Aim: find the thickness of a film with (11-20) faces at which Ti (hcp) has a mean nearest-neighbour distance of 2.8142 Å, within 0.0020 Å, using MEAM in LAMMPS. Settings are limited to 5.9, 7.3, 8.8 and 10.3 Å.

A first run at 8.8 Å yields 2.8029 Å. The result is too low. To find the direction, a second run is made at 5.9 Å, which gives 2.7790 Å. Turning to the other side, a run at 10.3 Å gives 2.8153 Å. The result is within tolerance, which ends the search after three runs.